We want to know the biaxial strain in the (001) plane at which AgIrRu2 (Pmm2) has a density of 14.475 g/cm³, to within 0.020 g/cm³. The runs below were done with PBEsol in VASP. Results can be looked up for the settings -1, -0.5, 0, +0.5 and +1 %, but not for any intermediate setting.

Starting at -0.5 %, we obtain 14.631 g/cm³. The value so far is too high. Since stretching a crystal usually lowers its density, the next run moves to +0.5 %, which gives 14.480 g/cm³. This meets the target within the tolerance. In total the search took two runs.